# On the number of layers at which GaInSe2 (C2/m) attains a prescribed mean nearest-neighbour distance

The question is at which number of layers the mean nearest-neighbour distance of GaInSe2 (C2/m) reaches 2.572 Å, to within 0.001 Å. Calculations with UPET at the PET-OMat-S+D3(BJ) level are used to answer it. Calculations are, however, available only at 1, 2, 3 and 4 layers, so the answer must be drawn from these settings alone.

We begin at 2 layers, which gives 2.577 Å. As the value is above the target and the direction is not yet known, a second point is taken at 4 layers, giving 2.580 Å. The last step went the wrong way, so the next run is at 1 layer, on the other side. It gives 2.572 Å. As this is within the tolerance of the target, the search is complete, having required three runs in all.

The calculations just described are summarised, run by run and in the order performed, in the following table.

| layers | mean nearest-neighbour distance (Å) |
|---|---|
| 2 | 2.577 |
| 4 | 2.580 |
| 1 | 2.572 |